To find a crystal with a net spin moment per atom of 1.3 μB, within 0.1 μB, among 11 crystals that contain manganese, the candidates are calculated successively with PBEsol in GPAW.

The density of states near the Fermi level of each candidate is known from earlier calculations and is listed below.

```
candidate           DOS within 0.2 eV of the Fermi level (states/eV per atom)
LaMnAg2 (P4/mmm)                                                        0.724
MnFeAgGe (F-43m)                                                        0.619
MnNi2Pt (Pmm2)                                                          1.127
BaMnPd2 (P4/mmm)                                                        0.484
MgMn2Co (F-43m)                                                         0.782
Mn3Co3Sn2 (P-4m2)                                                       1.138
Mn2AlAu (Pmmm)                                                          0.808
Ca2ScMnBi4 (P-4m2)                                                      0.635
MnCoAgGe (F-43m)                                                        0.824
MnCoRu2Ge2 (P3m1)                                                       0.474
MnCrP8 (C2)                                                             0.296
```

The choice is guided by a trend in earlier results for crystals that contain manganese: those with a higher density of states near the Fermi level mostly show a larger net spin moment per atom.

1. The first calculation, for BaMnPd2, gives a net spin moment per atom of 1.1 μB.
2. Being too low, this value points to a crystal with a higher density of states near the Fermi level. MnFeAgGe, with 0.619 states/eV per atom, is calculated next and gives 1.3 μB.

This crystal thus satisfies the criterion, and the search ends here.